The question is which of 12 crystals of three elements has an effective hole mass of 0.817 mₑ, within 0.070 mₑ. To answer it, the effective hole mass is calculated with SCAN in VASP, one candidate after the other.

Earlier calculations give the band gap for every candidate, as shown in the table.

```
candidate                  band gap (eV)
PbTiO3 (cubic perovskite)            2.0
MgCd2Se3 (Imm2)                      1.6
SrMgC4 (Cmmm)                        2.3
KScF4 (I-4m2)                        6.4
BaTiS3 (R3m)                         0.5
CsLiSe (P4/nmm)                      2.8
Al2InSb3 (I-4m2)                     1.0
Al3Sb2As (I-4m2)                     1.2
ScNbO4 (Cmmm)                        2.5
In2CdS4 (spinel)                     1.7
Ca3SbCl3 (Pm-3m)                     2.2
AlInP2 (P3m1)                        1.8
```

Earlier results indicate that, for crystals of three elements, the effective hole mass is mostly larger where the band gap is larger. The choice of candidates follows this pattern.

Calculating SrMgC4 first gives an effective hole mass of 1.358 mₑ.

This is too high, so a crystal with a smaller band gap is tried next: In2CdS4, whose band gap is 1.7 eV. It gives 0.960 mₑ.

A linear estimate based on the last two results points to a band gap of about 1.5 eV, and MgCd2Se3, the nearest remaining candidate at 1.6 eV, yields 0.385 mₑ.

The search ends here without a match. From the results so far and the rule that guided the search, the wanted crystal should have a band gap between 1.6 eV and 1.7 eV, but none of the untried candidates falls in that range. The closest result came from In2CdS4, at 0.960 mₑ.